The task is to find the strain along a shortest lattice vector under uniaxial stress that brings the electron affinity of MoSe2 (single layer) to 3.899 eV, within 0.004 eV. Calculations with PBE in VASP answer it. At present the workflow accepts just the settings -0.5, 0, +0.5 and +1 %.

We begin with a run at 0 %, which gives 3.873 eV. This is too low, and one run does not show which way to go, so we make a second run at -0.5 %. It gives 3.844 eV. The last two runs define a straight line that meets the target at roughly +0.45 %. We take +0.5 %, the nearest available setting, and obtain 3.901 eV. The result matches 3.899 eV within the tolerance, and the search stops after three runs.